Calculations with PBE+D4 in VASP are used to find the pressure at which Al (fcc) has a product of resistivity and mean free path of 5.19 ×10⁻¹⁶ Ω m², to within 0.01 ×10⁻¹⁶ Ω m². The choice is limited to 0, 5, 10, 15 and 20 GPa, because runs were possible only at these settings.

The first run, at 0 GPa, gives 5.01 ×10⁻¹⁶ Ω m².

With the first run at the limit of the range and its value too low, only the settings on the far side were left to try. 10 GPa came next and gave 5.13 ×10⁻¹⁶ Ω m².

A linear estimate from the last two runs puts the target at about 15.0 GPa, so the next run is at 15 GPa, the nearest setting available. It gives 5.19 ×10⁻¹⁶ Ω m².

This is within the tolerance, so the search ended after three runs.